To find a crystal with a formation energy of -0.8821 eV/atom (within 0.0600 eV/atom) among 12 crystals of space group R3m that contain nitrogen, I ran PW91 calculations in SIESTA 5.4.2, one candidate after another. Here are the volumes per atom of the candidates, as known from previous calculations:

| candidate | volume per atom (Å³) |
|---|---|
| Al4Ga3As2N5 | 14.049 |
| ZnGeN2 | 12.095 |
| GaInAsN | 20.219 |
| TiWCN | 10.251 |
| Ti4VCN4 | 9.541 |
| TiNbCN | 10.569 |
| TiVCN | 9.415 |
| Al2PN | 15.502 |
| Ti4AlCN4 | 9.621 |
| Ga3In2N5 | 13.654 |
| TiTaCN | 10.566 |
| Ga8SbP5N2 | 19.921 |

For crystals of space group R3m that contain nitrogen, previous results suggest that where the volume per atom is larger, the formation energy is mostly higher too. I let that guide the search. The search began with GaInAsN, giving 0.1042 eV/atom. Too high, so I moved to a crystal with a smaller volume per atom, namely Ga3In2N5 (13.654 Å³), which gave -0.3344 eV/atom. Since the result is above the target, I picked TiWCN, whose volume per atom is smaller, at 10.251 Å³. It came out at -0.8420 eV/atom. So this is the crystal in question, and the search ended after three runs.